A crystal with a specified defect formation energy from among selenium vacancies in crystals that contain sulfur

The aim was to identify, among 8 selenium vacancies in crystals that contain sulfur, a crystal whose defect formation energy is 2.124 eV to within 0.070 eV, with each candidate calculated in turn by SevenNet-0 in SevenNet 0.13.0.

Table entries below give the outward shift of the neighbours of each candidate as known from earlier calculations.

```
candidate   crystal structure                                      defect  mean outward shift of neighbours (Å)
Pb3SeS2                 P-3m1                Se vacancy, cell of 35 atoms                                 0.068
PtSeS                       –         Se vacancy, sheet, cell of 35 atoms                                 0.113
InCuSeS                  Pmm2                Se vacancy, cell of 31 atoms                                 0.016
BaPbSeS                   R3m                Se vacancy, cell of 27 atoms                                 0.190
GeSeS                       –         Se vacancy, sheet, cell of 35 atoms                                 0.278
Hg6Te3Se2S               P3m1  Se vacancy (site 1 of 2), cell of 35 atoms                                −0.219
ZnHgSeS                   R3m                Se vacancy, cell of 27 atoms                                −0.351
Zn5Se4S                   R3m  Se vacancy (site 1 of 4), cell of 29 atoms                                −0.063
```

Since earlier results for selenium vacancies in crystals that contain sulfur show that a larger outward shift of the neighbours mostly goes with a lower defect formation energy, the candidates are chosen with this in mind.

We began with the Se vacancy in Zn5Se4S, whose defect formation energy comes out as 3.470 eV.

The value lies above the target, and the next candidate, the Se vacancy in GeSeS, has a larger outward shift of the neighbours of 0.278 Å. It yields −0.081 eV.

A linear estimate from the last two results places the target near an outward shift of the neighbours of 0.066 Å. The closest remaining candidate is the Se vacancy in Pb3SeS2, with 0.068 Å. It gives 1.341 eV.

On a linear estimate from the two most recent results, the target corresponds to an outward shift of the neighbours near −0.048 Å. The closest remaining candidate is the Se vacancy in InCuSeS, at 0.016 Å. Its result is 1.723 eV.

The search therefore concludes without finding a suitable crystal. According to the guiding rule and the values obtained so far, the outward shift of the neighbours of the wanted crystal should lie between −0.063 Å and 0.016 Å, but every untried candidate lies outside this window. The nearest value, 1.723 eV, was found for the Se vacancy in InCuSeS.